For Sc2GaN3 (P-3m1) I looked for the biaxial strain in the (0001) plane that gives a mean nearest-neighbour distance of 2.2072 Å, accepting a deviation of up to 0.0020 Å. The calculations were done with r2SCAN in the unnamed plane-wave code. The settings open to me are -1.2, 0, +1.2 and +2.4 %. Nothing in between can be run.

At 0 % the result is 2.1919 Å.

It is known that stretching a crystal usually moves its atoms apart. The value I have is too low, so I stepped to +2.4 % on the appropriate side and obtained 2.2212 Å.

The straight line through the last two results meets the target at about +1.3 %. At +1.2 %, the closest setting, the result is 2.2065 Å.

That meets the target within tolerance. I ended the search after three runs.